# Setting the density of Sc5GaN6 (C2/m) by adjusting the biaxial strain in the (001) plane

Using r2SCAN in VASP 6.6.1, we look for the biaxial strain in the (001) plane that brings the density of Sc5GaN6 (C2/m) to 4.57 g/cm³, within 0.02 g/cm³. The set of possible runs is fixed: 0, +1, +2 and +3 %.

The first run, at 0 %, gives 4.69 g/cm³. The current value is too high. It is known that stretching a crystal usually lowers its density, so +2 % is the sensible next step. The run at +2 % gives 4.54 g/cm³. The target lies between the results at 0 % and +2 %, so the next run is at +1 %, in between. It gives 4.62 g/cm³. No setting meets the tolerance. The target of 4.57 g/cm³ lies between the results for +1 % and +2 %, which are neighbours among the available settings, but neither is close enough. The nearer of the two is +2 %, at 4.54 g/cm³. A straight line between the two results reaches the target at about +1.6 %.